# Locating a given work function among films with (100) faces

The question addressed was which of 13 films with (100) faces would have a work function of 5.79 eV with a tolerance of 0.08 eV. Calculations with PBEsol in SIESTA were performed on one candidate at a time.

Values of the mean nearest-neighbour distance for each candidate were available from earlier calculations and are listed in the following table.

\begin{tabular}{lrrr}
\hline
candidate & crystal structure & film & mean nearest-neighbour distance (Å) \\
\hline
SrZnAu5(100) & I-4m2 & 3.6 Å & 2.789 \\
Li4NiPdAs4(100) & C2/m & 12.6 Å & 2.525 \\
NbMo(100) & P2/m & 3.7 Å & 2.456 \\
Pt2SiSn(100) & Pmn2\_1 & 3.6 Å & 2.456 \\
Ag3Sn(100) & Pmmn & 7.2 Å & 2.928 \\
WO2(100) & rutile & 10.0 Å & 1.931 \\
TiCu(100) & P4/nmm & 9.4 Å & 2.534 \\
AlCuAg(100) & I4mm & 6.3 Å & 2.564 \\
TiPtSi2(100) & Pmn2\_1 & 6.0 Å & 2.492 \\
CrP(100) & – & 8 Å, P at the surface & 2.287 \\
PdPtSi(100) & I-4m2 & 4.0 Å & 2.419 \\
NiCu2Ag(100) & I-4m2 & 5.5 Å & 2.531 \\
In2BAsP2(100) & I-4m2 & 7.6 Å & 2.298 \\
\hline
\end{tabular}

The choice of candidates was guided by earlier results for films with (100) faces, in which the work function was mostly smaller where the mean nearest-neighbour distance was larger.

Starting with NbMo(100), the calculation gave 3.47 eV.

The value lay below the target, so the search moved to a smaller mean nearest-neighbour distance. For WO2(100), with 1.931 Å, the calculation gave 5.76 eV.

This crystal matched the target of 5.79 eV, and the search ended after two runs.